Goal: find which of 11 crystals of space group R-3c has a lattice parameter c of 14.43 Å, within 0.20 Å. We calculate the lattice parameter c one candidate at a time with AM05 in SIESTA 5.4.2.

Each candidate comes with a known mean atomic mass, as follows:

```json
[
  {"candidate": "SrNbO3", "mean atomic mass (u)": 45.7},
  {"candidate": "GaBO3", "mean atomic mass (u)": 25.7},
  {"candidate": "Y2Se3", "mean atomic mass (u)": 82.9},
  {"candidate": "Ga2Se3", "mean atomic mass (u)": 75.3},
  {"candidate": "InF3", "mean atomic mass (u)": 43.0},
  {"candidate": "ScBO3", "mean atomic mass (u)": 20.8},
  {"candidate": "La2O3", "mean atomic mass (u)": 65.2},
  {"candidate": "AgSbO3", "mean atomic mass (u)": 55.5},
  {"candidate": "YAlO3", "mean atomic mass (u)": 32.8},
  {"candidate": "InBO3", "mean atomic mass (u)": 34.7},
  {"candidate": "AlBO3", "mean atomic mass (u)": 17.2}
]
```

Within crystals of space group R-3c, earlier results show that a higher mean atomic mass mostly means a larger lattice parameter c. The search relies on this rule for these crystals only. We start with YAlO3 and get 12.64 Å. The result lies below the target. Next is AgSbO3, whose mean atomic mass is higher (55.5 u), and it yields 13.63 Å. From the last two results, a straight line places the target at a mean atomic mass of about 73.8 u. Ga2Se3, with 75.3 u, lies closest and yields 17.72 Å. We fit a straight line to the last two results and find a mean atomic mass of about 59.4 u. Among the rest, La2O3 (65.2 u) is nearest. It gives 15.56 Å. The search stops here after four runs. The results so far and the search rule put the wanted mean atomic mass between 55.5 u and 65.2 u, but none of the untried candidates falls in that range. The closest result is 13.63 Å for AgSbO3.